Target: a maximum zone-centre phonon frequency without LO shift of 743.52 cm⁻¹ ± 30.00 cm⁻¹. Candidates: 13 crystals that contain indium. Method: PBE, VASP 6.6.1, one candidate per run.

The candidates and their volume per atom, as obtained in earlier calculations, are set out below.

```
candidate    structure  volume per atom (Å³)
In2O3             Pbcn                 12.86
AlInO3          I4/mcm                 10.27
Ba2TaInO6       P4/mmm                 14.92
Mg2InTl          F-43m                 25.74
InCu            P4/mmm                 17.85
GaIn2As3         I-4m2                 27.62
InB3N4           P-6m2                 11.27
YScInN3           P3m1                 13.08
ZnIn4CdO8        F-43m                 13.91
KIn2SbC           P4mm                 29.26
Ga2InAs2P         P3m1                 24.68
InNiCuAg         F-43m                 15.50
GaIn4Sb3As2        R3m                 32.60
```

Among crystals that contain indium, earlier calculations indicate that a larger volume per atom usually goes with a lower maximum zone-centre phonon frequency without LO shift, and the search is guided accordingly. First to be calculated is GaIn2As3, with 231.34 cm⁻¹. Below target. Next: InNiCuAg, smaller volume per atom (15.50 Å³). Result: 175.43 cm⁻¹. Deviation from the rule for InNiCuAg: result further from target. The volume per atom is not all that counts. Search continued. Since the value lies below the target, AlInO3 is chosen for its smaller volume per atom of 10.27 Å³. Its result is 858.44 cm⁻¹. The last two results, taken on a straight line, point to a volume per atom of about 11.15 Å³. The next candidate is therefore InB3N4 (11.27 Å³), giving 1257.65 cm⁻¹. InB3N4 does not follow the working rule: its result lies further from the target. The volume per atom cannot be the whole story, so the search proceeds. Since the value lies above the target, Ba2TaInO6 is chosen for its larger volume per atom of 14.92 Å³. Its result is 727.10 cm⁻¹. This crystal is therefore the one sought, and no further candidates are examined.